### Share of Ga replaced by Al required for a given band gap of GaN (wurtzite)

This search looks for the share of Ga replaced by Al that gives GaN (wurtzite) a band gap of 1.8 eV, allowing 0.1 eV. All runs are done in GPAW with PBEsol+D3(BJ). The settings at which a run can be performed are 0, 33.3, 66.7, 83.3 and 100 %, and no intermediate values are available.

At 83.3 %, the first calculation yields 3.8 eV. The value is too high. With a single run the direction is unknown, so a second run follows at 100 %, giving 4.2 eV. The value moved away from the target, so the setting is changed the other way, to 66.7 %. Result: 3.4 eV. Fitting a straight line to the last two results puts the target near 0 %. The run is made at 0 %, the nearest available setting, and gives 1.8 eV. That lies within the tolerance, so no further run is needed. Total: four runs.